The task is to find, among 9 crystals that contain aluminium, one with a mean nearest-neighbour distance of 2.447 Å within 0.040 Å. Candidates are calculated one by one with PET-OMat-S in UPET.

The mean atomic mass of the candidates, known in advance, is listed below.

| candidate | structure | mean atomic mass (u) |
|---|---|---|
| Al2Ga3Sb5 | R3m | 87 |
| Al3InAs4 | Amm2 | 62 |
| AlIn3Sb4 | Pmm2 | 107 |
| Al3Ga4P7 | R3m | 41 |
| LuAl3N4 | P3m1 | 39 |
| Mn2Al2GaPb | P4mm | 73 |
| AlIn3B2N6 | P31m | 40 |
| Al7BN8 | P3m1 | 19 |
| Hf8AlGe3 | P422 | 139 |

Earlier results for crystals that contain aluminium show that those with a higher mean atomic mass mostly have a larger mean nearest-neighbour distance. This guides the choice among the candidates.

1. The first candidate is LuAl3N4, with a mean nearest-neighbour distance of 1.934 Å.
2. This is too low, so the next candidate has a higher mean atomic mass: Mn2Al2GaPb, at 73 u. It gives 2.614 Å.
3. A straight line through the two latest results gives about 65 u for the mean atomic mass. The nearest candidate left, Al3InAs4 at 62 u, gives 2.502 Å.
4. To lower the result, a crystal with a lower mean atomic mass is taken: Al3Ga4P7 (41 u). Its result is 2.383 Å.

After four runs, no crystal has been found. The results and the guiding rule place the mean atomic mass of the wanted crystal between 41 u and 62 u. None of the remaining candidates has a mean atomic mass in this interval. The nearest value, 2.502 Å, belongs to Al3InAs4.